At which share of V replaced by Ti does the lattice parameter a of V (bcc) reach 2.9786 Å, within 0.0020 Å? Calculations with r2SCAN+D3(BJ) in the unnamed code answer this. Only the values 0, 3.12, 6.25 and 12.5 % can be sampled in the calculations.

A first run at 0 % yields 2.9622 Å. Run one used the outermost setting, and the value came out too low. The remaining settings are all on one side. The search moved to 3.12 %. This run gave 2.9692 Å. A straight line through the last two runs reaches the target at about 7.3 %. The nearest available setting is 6.25 %, which gives 2.9775 Å. At 6.25 %, the value is 2.9775 Å. This meets the target of 2.9786 Å. The search took three runs.